## Finding the pressure at which LuPO4 (I4_1/amd) reaches a target Poisson's ratio

We sought the pressure at which the Poisson's ratio of LuPO4 (I4_1/amd) reaches 0.3071, within 0.0030, using PET-OMAD-S calculations in UPET. Within this study, runs can be made at 0, 3, 6 and 12 GPa and at no other setting.

The first run, at 0 GPa, gives 0.2531. 6 GPa was tried next, because the first run, made at the end of the range of settings, gave a value that was too low and left candidates on one side only. It gave 0.3187. The target lies between the results at 0 GPa and 6 GPa, so 3 GPa was tried next. It gives 0.3072. The result agrees with the target of 0.3071 within the tolerance, so the search stopped here. By interpolation between the calculated points, 0.3071 is attained at about 2.99 GPa.